Of 13 crystals that contain lutetium, which reaches a mean nearest-neighbour distance of 2.9469 Å (tolerance 0.0300 Å)? Each candidate is calculated in turn with PBEsol in VASP. Listed below, the mean atomic mass of every candidate, known beforehand.

```json
[
  {"candidate": "LuGa3", "structure": "Cu3Au type", "mean atomic mass (u)": 96},
  {"candidate": "LuYO3", "structure": "P-3m1", "mean atomic mass (u)": 62},
  {"candidate": "La3LuO6", "structure": "Cm", "mean atomic mass (u)": 69},
  {"candidate": "LuNbO2", "structure": "R-3m", "mean atomic mass (u)": 75},
  {"candidate": "LuTiRu2", "structure": "Heusler", "mean atomic mass (u)": 106},
  {"candidate": "LuYO3", "structure": "I4/mcm", "mean atomic mass (u)": 62},
  {"candidate": "LuMn2Sb2", "structure": "P-3m1", "mean atomic mass (u)": 106},
  {"candidate": "KLuHf2Se6", "structure": "Amm2", "mean atomic mass (u)": 104},
  {"candidate": "CsLuS2", "structure": "P6_3/mmc", "mean atomic mass (u)": 93},
  {"candidate": "LuGaIn2O6", "structure": "P-6m2", "mean atomic mass (u)": 57},
  {"candidate": "LuPd", "structure": "CsCl type", "mean atomic mass (u)": 141},
  {"candidate": "LuB2", "structure": "P6/mmm", "mean atomic mass (u)": 66},
  {"candidate": "LuTaS4", "structure": "P-4m2", "mean atomic mass (u)": 81}
]
```

For crystals that contain lutetium, mean atomic mass and mean nearest-neighbour distance have mostly risen together in earlier results: a higher mean atomic mass, a larger mean nearest-neighbour distance. Candidates are picked accordingly.

1. First candidate: LuTaS4, with a mean nearest-neighbour distance of 2.5140 Å.
2. Being below the target, this result points to a crystal with a higher mean atomic mass. LuTiRu2, whose mean atomic mass is 106 u, gives 2.7404 Å.
3. A higher mean atomic mass should raise the result. Candidate LuPd (141 u) gives 2.9377 Å.

This crystal meets the target within tolerance, found after three runs. End of search.